The question is at which strain along [1-100] under uniaxial stress the volume per atom of CuAuSn2 (P-6m2) reaches 21.407 Å³, within 0.010 Å³. I answer it with PET-OMat-S calculations in UPET 0.3.1. The set of settings I can compute is fixed to -3, -2, -1 and 0 %, and no other setting can be checked.

I begin with a run at 0 % and obtain 21.601 Å³. So far the value is too high. It is known that stretching a crystal usually gives it more volume. I therefore choose -1 % as the next setting and obtain 21.534 Å³.

From a straight line through the last two results, I expect the target near -2.9 %. At -3 %, the nearest setting I can use, the result is 21.402 Å³. This is within the tolerance, so I stop here.